The aim is to find, among 17 crystals that contain manganese, a crystal whose maximum atomic spin moment is 1.366 μB to within 0.100 μB. Candidates were calculated one after another using PBEsol in Quantum ESPRESSO.

For each candidate, the mean nearest-neighbour distance has already been calculated. These values are collected below.

| candidate | mean nearest-neighbour distance (Å) |
|---|---|
| Ba2MnHgO4 (P4/mmm) | 2.24 |
| Na2MnO2 (P-3m1) | 2.18 |
| Ba3Mn2RuO9 (R3m) | 2.10 |
| Mn8Cr (I4/mmm) | 2.38 |
| Sr3Mn2O8 (R-3m) | 1.86 |
| Mn4Co2SiGe (P-4m2) | 2.41 |
| Mn2Ni5Pt (P4/mmm) | 2.49 |
| Mn2NiSe2S (P3m1) | 2.42 |
| CsMnSb (P4/nmm) | 3.03 |
| Li2MnFeO4 (P2) | 1.98 |
| MnPb2S3 (C2/m) | 2.75 |
| Li2MnF6 (P4_2/mnm) | 1.86 |
| MnFe2Co3Ni2 (Pmmm) | 2.43 |
| MnPtBi (P4_2/mmc) | 2.76 |
| MnPt2Sb (Heusler) | 2.78 |
| MnNiAgGe (F-43m) | 2.62 |
| Rb2MnHgF6 (Fm-3m) | 2.21 |

Within crystals that contain manganese, the mean nearest-neighbour distance and the maximum atomic spin moment have mostly risen together in earlier results, those with a larger mean nearest-neighbour distance having a larger maximum atomic spin moment. The next candidate is chosen accordingly.

Starting with MnPt2Sb, the result is 3.884 μB. To lower the result, a candidate with a smaller mean nearest-neighbour distance is needed. Sr3Mn2O8, at 1.86 Å, gives 1.373 μB. The search ends with Sr3Mn2O8, whose value of 1.373 μB meets the target. In total, two runs were needed.